# Which of the crystals of space group Imm2 reaches the wanted minimum optical phonon frequency?

We calculate the minimum optical phonon frequency of 11 crystals of space group Imm2 one by one with PBEsol in the unnamed code until one reaches 45.4 cm⁻¹ within 4.0 cm⁻¹.

Earlier calculations give the bulk modulus for each candidate, as the table lists.

| candidate | bulk modulus (GPa) |
|---|---|
| TaNbBi2 | 125 |
| HfTaNbC3 | 305 |
| Al3AsP2 | 82 |
| Ga5As4P | 72 |
| TaVN2 | 355 |
| Zn3TeSeS | 63 |
| AlGa2AsN2 | 128 |
| MgBe4Se4S | 74 |
| Cu2GeTe3 | 58 |
| Mg2ZnCd2S5 | 63 |
| ZrHfTiN3 | 275 |

Earlier results for crystals of space group Imm2 show that those with a higher bulk modulus mostly have a higher minimum optical phonon frequency, and this guides the choice.

Our first calculation, for Al3AsP2, yields a minimum optical phonon frequency of 106.1 cm⁻¹.

Too high. We therefore turn to Cu2GeTe3, whose bulk modulus is lower at 58 GPa, and obtain 46.1 cm⁻¹.

This crystal meets the criterion, and the search closes.